Here we search for one setting. What pressure brings the lattice parameter a of Ti4Al2CN (P-3m1) to 2.991 Å? We accept any result within 0.003 Å. The runs use GPAW with PBEsol. Our choice is limited to 0, 2.5, 5, 7.5 and 10 GPa. Any other setting is outside what we can compute.

Run one, at 5 GPa, gives 2.977 Å.

Physics tells us that pressure usually shortens the lattice parameters. The value is too low, so we step to 2.5 GPa. The result is 2.992 Å. The result lies within the tolerance. The search is over after two runs.